At which share of Se replaced by Te does the formation energy of Ge3PbSe3S (Pm) equal -0.182 eV/atom, within 0.008 eV/atom? rev-vdW-DF2 calculations in Quantum ESPRESSO 7.5 are used to answer this. Runs are available at 0, 33.3, 66.7 and 100 % and at no intermediate or further settings.

At 33.3 %, the first calculation gives -0.285 eV/atom.
The first value is under the target. To find which way to go, 66.7 % is tried next, which gives -0.241 eV/atom.
Continuing in the same direction to 100 % gives -0.179 eV/atom, as the previous step was too short.
Since this is close enough to -0.182 eV/atom, the search is complete.

The table below lists all runs described above in the order in which they were carried out.

| share replaced (%) | formation energy (eV/atom) |
|---|---|
| 33.3 | -0.285 |
| 66.7 | -0.241 |
| 100 | -0.179 |